Al6AsP5 (Cm): setting the uniaxial stress by strain along [001] under uniaxial stress

Sought here is the strain along [001] under uniaxial stress that gives Al6AsP5 (Cm) a uniaxial stress of -1.10 GPa within 0.20 GPa. The values come from GFN1-xTB in tblite 0.8.0. At settings other than -2, -1, +1 and +2 %, no runs can be done.

First run: +2 %, giving 1.90 GPa. It is known that more stretching needs more tensile stress. With the current value too high, that points to +1 %, and the run there gives 0.97 GPa.

A straight line through the last two runs reaches the target at about -1.2 %. The nearest available setting, -1 %, gives -0.98 GPa. This falls within the tolerance, so the search for -1.10 GPa ends with three runs.